Finding the biaxial strain in the (0001) plane that gives Mn3ZnO7 (R-3) a chosen in-plane stress

Our target is an in-plane stress of -3.7 GPa for Mn3ZnO7 (R-3), with a tolerance of 0.7 GPa. The setting we vary is the biaxial strain in the (0001) plane, and each run uses PBEsol in Quantum ESPRESSO. The available settings are -2, -1, +1 and +2 %. Calculations at any other setting cannot be requested.

At -2 %, the first calculation gives -7.1 GPa.

The next run uses -1 %. It was chosen because the value so far is too low and because more stretching needs more tensile stress. The result is -3.5 GPa.

The value of -3.5 GPa at -1 % lies within the tolerance, so we stop here. It took two runs to reach -3.7 GPa.